The pressure at which the lattice parameter a of MnGeO3 (R-3) attains 4.978 Å, to within 0.006 Å, is to be determined. For this purpose, calculations are carried out with PBEsol using VASP 6.6.1. The settings open to calculation are restricted to 0, 5, 10, 15 and 20 GPa.

The starting point is 0 GPa, for which 5.010 Å is found. The value obtained so far is too high. Since pressure usually shortens the lattice parameters, the next run is made at 10 GPa, which gives 4.943 Å. If the last two runs are joined by a straight line, the target is reached at about 4.8 GPa. The nearest setting that can be used is 5 GPa, where the value is 4.975 Å. This is within the tolerance, and the search ends.

The following table records all of the runs described above, in chronological order.

| pressure (GPa) | a (Å) |
|---|---|
| 0 | 5.010 |
| 10 | 4.943 |
| 5 | 4.975 |